The question was what biaxial strain in the (111) plane brings the in-plane stress of SiPbO3 (cubic perovskite) to -8.63 GPa, give or take 0.80 GPa. I searched for the answer with PBE in VASP 6.6.1. I can't choose the setting freely. The runs can be done at -1.6, -0.8, +0.8 and +1.6 % and at no other values.

Starting at -0.8 %, I got a value of -4.25 GPa.

The value so far was too high. Since more stretching needs more tensile stress, I knew which side to go to, and the next run at -1.6 % gave -8.84 GPa. That falls within the tolerance, so I did not need further runs. It took two runs in all.